We want the biaxial strain in the (100) plane at which NiPdSiGe (Pm) has a volume per atom of 14.20 Å³, to within 0.03 Å³. The runs below use PBEsol in VASP 6.6.1. Keep in mind that the calculations are available at -2, -1, 0, +1 and +2 % and at no other settings.

At 0 %, the result is 13.91 Å³. The current value is too low, and stretching a crystal usually gives it more volume. This points to +2 % as the next setting. The run gives 14.21 Å³. This falls inside the tolerance, so no further runs are needed. In total the search took two runs.